The volume per atom of TaNb2N3 (P2_1/m) is to be brought to 10.915 Å³ (tolerance 0.005 Å³) by varying the strain along [001] under uniaxial stress. Each run uses PET-OMat-S in UPET. The calculations can be done at -2, -1, 0, +1 and +2 % and at no other settings.

The first calculation, at 0 %, yields 10.971 Å³. So far the value is too high. The next run uses -1 %, chosen because stretching a crystal usually gives it more volume. It gives 10.944 Å³. From a linear estimate through the last two points, the target lies at about -2.1 %. The nearest setting available is -2 %, which gives 10.916 Å³. That meets the target 10.915 Å³ within tolerance. Search stopped after three runs.

For reference, the full sequence of runs is tabulated below.

| strain (%) | volume per atom (Å³) |
|---|---|
| 0 | 10.971 |
| -1 | 10.944 |
| -2 | 10.916 |